Target: a density of 3.928 g/cm³ for LiYO2 (P2_1/c), within 0.010 g/cm³. The setting varied is biaxial strain in the (001) plane, and the density is calculated with PBE using VASP. Runs are available only at -2.4, -1.2, 0, +1.2 and +2.4 %.

Run 1 was made at 0 % and gave 4.028 g/cm³. So far the value is too high, and stretching a crystal usually lowers its density. On that basis +2.4 % is next. Outcome: 3.922 g/cm³. The result meets the target (3.928 g/cm³) within tolerance. Search complete. Between the runs, interpolation puts exactly 3.928 g/cm³ at about +2.26 %.